A crystal with a chosen minimum direct gap among crystals of space group Pnma

I looked for a crystal with a minimum direct gap of 3.814 eV, within 0.100 eV, among 8 crystals of space group Pnma, working through them one at a time with r2SCAN+D4 in the unnamed plane-wave code.

The following table gives the volume per atom of all the candidates, as found in earlier calculations.

| candidate | volume per atom (Å³) |
|---|---|
| H4CSN2 | 10.56 |
| Sb2S3 | 24.89 |
| SrZnO2 | 13.62 |
| Sr3SiO | 25.47 |
| SeC2S2N2 | 19.40 |
| CaH2 | 11.67 |
| BiSI | 31.49 |
| BiSbSe3 | 28.27 |

In earlier results for crystals of space group Pnma, the ones with a larger volume per atom mostly have a smaller minimum direct gap, so I picked candidates with that in mind. I started with SeC2S2N2, whose minimum direct gap came out at 2.610 eV. Being too low, the result pointed to a crystal with a smaller volume per atom. That was H4CSN2, at 10.56 Å³, with a result of 3.755 eV. That makes this crystal the one being looked for, and the search stops here.